We search 8 sheets that contain selenium for an electron affinity of 3.804 eV, allowing 0.060 eV. The electron affinity of each candidate is computed separately with TPSS in VASP. Structures used here come from earlier relaxations with PBE+D3(BJ).

The table lists the band gap for each candidate, taken from earlier calculations.

| candidate | form | band gap (eV) |
|---|---|---|
| SnSeS | 2 layers | 0.95 |
| BiSbTeSe2 | single layer | 0.98 |
| Bi2Se3 | single layer | 1.01 |
| SnSe2 | 4 layers | 0.63 |
| InSe | 3 layers | 0.95 |
| MoSe2 | single layer | 1.57 |
| In2SeS | 2 layers | 1.34 |
| WSeS | single layer | 1.70 |

In earlier results for sheets that contain selenium, the band gap and the electron affinity mostly moved in opposite directions, with a larger band gap matching a smaller electron affinity. This informs which candidate comes next.

The calculation for SnSe2, the first candidate, yields an electron affinity of 5.298 eV. This is too high, so the next candidate has a larger band gap: MoSe2, with 1.57 eV. It gives 3.793 eV. With this, the crystal that was looked for is found.